Transverse strain of ThTi2O6 (C2/c) as a function of strain along [010] under uniaxial stress

Runs with r2SCAN in the unnamed code are used to find the strain along [010] under uniaxial stress at which ThTi2O6 (C2/c) reaches a transverse strain of 0.359 %. A deviation of up to 0.030 % is accepted. Calculations can be done for -1, -0.5, +0.5 and +1 % and for no other setting.

First run: at +0.5 %, the value is -0.170 %.

So far the result is too low. Since a crystal that is stretched in one direction usually shrinks across it, the next run uses -1 %. The result is 0.346 %.

This result meets the target. The search stops after two runs.